# Screening of crystals with the fluorite structure for a chosen minimum optical phonon frequency

The aim is to identify, among 8 crystals with the fluorite structure, one with a minimum optical phonon frequency of 294.20 cm⁻¹ (within 6.00 cm⁻¹), calculating candidates one after another with PBEsol in VASP 6.6.1.

From earlier calculations, the mean nearest-neighbour distance is already known for every candidate. These values are collected below.

```
candidate,mean nearest-neighbour distance (Å)
NiGe2,2.45
CaBr2,3.05
CaCl2,2.87
SiO2,1.97
CaF2,2.35
BaCl2,3.15
IrSi2,2.46
PrO2,2.32
```

Since, for crystals with the fluorite structure, a larger mean nearest-neighbour distance has mostly been found together with a lower minimum optical phonon frequency, this trend served as a guide for the choice.

The search opens with IrSi2, whose minimum optical phonon frequency comes out at 268.14 cm⁻¹. Below target. Next is PrO2, chosen for its smaller mean nearest-neighbour distance (2.32 Å), with the result 290.79 cm⁻¹. This crystal is therefore the one sought, and the search ends here.